Calculations with PET-OMAD-S in UPET are used to search 10 crystals of the Cu3Au type. The target is a Debye temperature of 413 K, with a tolerance of 10 K. One candidate is calculated at a time. Earlier calculations give the mean nearest-neighbour distance for every candidate. The following table lists them.

| candidate | mean nearest-neighbour distance (Å) |
|---|---|
| ScRh3 | 2.7355 |
| Zn3Au | 2.7385 |
| Cu3As | 2.6134 |
| TaCo3 | 2.5372 |
| VZn3 | 2.6583 |
| Mg3Sn | 3.1343 |
| NiCu3 | 2.4981 |
| ZrIr3 | 2.7803 |
| CdAu3 | 2.9116 |
| Mn3Fe | 2.4360 |

Among crystals of the Cu3Au type, a larger mean nearest-neighbour distance mostly goes with a lower Debye temperature. We use this to guide the search.

The starting candidate is Mn3Fe. The value obtained is 571 K.

The value is too high. A larger mean nearest-neighbour distance is called for, so VZn3 comes next (2.6583 Å). The result is 417 K.

This is the crystal we were looking for.